Matching a required effective electron mass within crystals of space group Imm2 that contain sulfur

This entry records a search among 15 crystals of space group Imm2 that contain sulfur for one with an effective electron mass of 0.10 mₑ, within 0.01 mₑ. Candidates are calculated one after another with r2SCAN, using VASP.

Previously calculated values of the band gap are as follows for each candidate.

```
candidate   band gap (eV)
Ga2Se2S             1.797
Sn2SeS3             1.037
Cd5Te2Se2S          0.928
Zn2CdHg2S5          0.994
Cd5Se4S             1.079
Zn5TeSe3S           1.601
Mg2CdSe2S           2.634
Zn5Te2Se2S          1.551
Cd3SeS2             1.298
MgCd2S3             2.239
MgCd2SeS2           2.065
Cd5SeS4             1.330
Zn5SeS4             2.389
Zn3TeSeS            1.614
Mg5Te2Se2S          2.557
```

Earlier results for crystals of space group Imm2 that contain sulfur show that those with a larger band gap mostly have a larger effective electron mass, which guides the choice of candidate. First, Mg2CdSe2S is calculated: 0.21 mₑ. Too high, so Ga2Se2S is chosen next for its smaller band gap of 1.797 eV. Its result is 0.20 mₑ. The value is above the target. The next candidate has a smaller band gap: Sn2SeS3, at 1.037 eV, which gives 0.39 mₑ. The result for Sn2SeS3 moved away from the target, against the rule of thumb, so the band gap is not all that counts. As the result is too high, the search moves to a smaller band gap, choosing Cd5Te2Se2S (0.928 eV). This gives 0.10 mₑ. That matches the target of 0.10 mₑ, and the search stops after four runs.